The biaxial strain in the (001) plane at which the volume per atom of SiO2 (C222_1) reaches 16.02 Å³, within 0.03 Å³, was determined by calculations with MACE-MPA-0 in MACE 0.3.16. No runs can be made at settings other than -0.75, 0, +0.75 and +1.5 %.

The first run, at 0 %, gave 15.80 Å³. So far the value is too low. The next setting, +1.5 %, was picked on the side indicated by the fact that stretching a crystal usually gives it more volume, and it gave 16.26 Å³.

The last two runs, joined by a straight line, reach the target at about +0.72 %. The run at +0.75 %, the nearest available setting, gave 16.03 Å³. This agrees with the target of 16.02 Å³ within the tolerance. In total, three runs were made.